# The share of Mg replaced by Li at which MgAg (CsCl type) reaches a given volume per atom

This part of the data set asks at which share of Mg replaced by Li the volume per atom of MgAg (CsCl type) reaches 15.04 Å³, within 0.10 Å³. The answer comes from calculations with PET-OMAD-S in UPET 0.3.1. The data set contains runs for 0, 33.3, 66.7 and 100 %, and for no other settings.

Starting at 0 %, the calculation gives 17.65 Å³.
The first run used a setting at one end of the available range, and its value came out too high. Only settings on one side of it remain, so the next run uses 66.7 %. It gives 16.03 Å³.
The last step went the right way but not far enough, so the next run is at 100 %, further on. It gives 15.00 Å³.
The result is within the tolerance, so the search stops here.